For TiSnPb2O6 (I4/m), the biaxial strain in the (100) plane is sought at which the strain normal to the plane comes to -1.6 %, within 0.2 %. Each run is a calculation with PET-MAD-S 1.6 in UPET. The set of settings at which calculations were possible is limited to -2, -1, +1 and +2 %.

The starting point is -1 %, for which the calculation returns 0.9 %.

At this stage the result is too high. It is known that a crystal that is stretched in a plane usually gets thinner across it, and the search therefore moves to +2 %. This setting gives -1.6 %.

The result is therefore within the tolerance, and the search concludes.